**Finding a wanted volume per atom among crystals that contain gallium**

Among 11 crystals that contain gallium, I wanted to find one with a volume per atom of 29.785 Å³, allowing 0.400 Å³. Rather than calculating all of them, I computed the volume per atom with rev-vdW-DF2 in VASP for one candidate after another.

The following table shows the mean atomic mass for each candidate, known in advance.

```
candidate	structure	mean atomic mass (u)
GaInAsCl	R3m	74
VGaSn2	R3m	90
GaInTe2	P4/ncc	110
Ga4Te5Se	Cm	100
NaGaSeS	R3m	51
VGaSi2	R3m	44
Ga2Se5	C2/m	76
Ga2PI	R3m	74
GaInS2	I4/mcm	62
GaInS2	P3m1	62
Ga2SbBr	P-6m2	85
```

In earlier results for crystals that contain gallium, the mean atomic mass and the volume per atom have mostly risen together, a higher mean atomic mass going with a larger volume per atom. I follow this trend in picking the next candidate. The first candidate is GaInS2 (I4/mcm), with a volume per atom of 23.072 Å³. Since the value falls short of the target, the next candidate should have a higher mean atomic mass. I chose VGaSn2 (90 u) and obtained 21.041 Å³. The result for VGaSn2 does not follow the rule of thumb and lies further from the target. The mean atomic mass is therefore not the only factor, and I continue. As the value is too low, I went on to GaInTe2, whose mean atomic mass of 110 u is higher. The calculation gives 30.000 Å³. With this, I have found the crystal sought. The search took three runs.